Aim: find among 16 crystals of three elements one whose formation energy is −0.655 eV/atom, within 0.090 eV/atom. Candidates are run one by one with LDA in ABINIT.

From earlier work, the mean nearest-neighbour distance of each candidate is as follows.

```json
[
  {"candidate": "Zr2PC", "structure": "R-3m", "mean nearest-neighbour distance (Å)": 2.4085},
  {"candidate": "Ni3PtSi8", "structure": "Pm-3m", "mean nearest-neighbour distance (Å)": 2.3429},
  {"candidate": "Al4SbAs3", "structure": "I-42m", "mean nearest-neighbour distance (Å)": 2.4616},
  {"candidate": "TiSi2O6", "structure": "C222", "mean nearest-neighbour distance (Å)": 1.6246},
  {"candidate": "Ga5InN6", "structure": "P3m1", "mean nearest-neighbour distance (Å)": 1.9375},
  {"candidate": "TiVC2", "structure": "P4/mmm", "mean nearest-neighbour distance (Å)": 2.0801},
  {"candidate": "Ta2MoN3", "structure": "P-6m2", "mean nearest-neighbour distance (Å)": 2.1799},
  {"candidate": "TaNbIr6", "structure": "Fm-3m", "mean nearest-neighbour distance (Å)": 2.7282},
  {"candidate": "Mg3ZnO4", "structure": "Pm-3m", "mean nearest-neighbour distance (Å)": 2.0870},
  {"candidate": "CaSnO3", "structure": "cubic perovskite", "mean nearest-neighbour distance (Å)": 2.1564},
  {"candidate": "CaSnO3", "structure": "Amm2", "mean nearest-neighbour distance (Å)": 2.0513},
  {"candidate": "Be2HgS3", "structure": "P3m1", "mean nearest-neighbour distance (Å)": 2.1256},
  {"candidate": "LiSc3Pd4", "structure": "Im-3m", "mean nearest-neighbour distance (Å)": 2.7423},
  {"candidate": "MgBeSe2", "structure": "P3m1", "mean nearest-neighbour distance (Å)": 2.2880},
  {"candidate": "Hf3PbB", "structure": "Pm-3m", "mean nearest-neighbour distance (Å)": 2.4453},
  {"candidate": "InAlN2", "structure": "R3m", "mean nearest-neighbour distance (Å)": 1.9327}
]
```

The choice is steered by earlier results for crystals of three elements, in which mean nearest-neighbour distance and formation energy mostly rise together, a larger mean nearest-neighbour distance going with a higher formation energy.

1. First up is CaSnO3 (Amm2), which gives −2.432 eV/atom.
2. Below target, hence a candidate with a larger mean nearest-neighbour distance: TaNbIr6, with 2.7282 Å, giving −0.663 eV/atom.

That is the one. Two runs in all.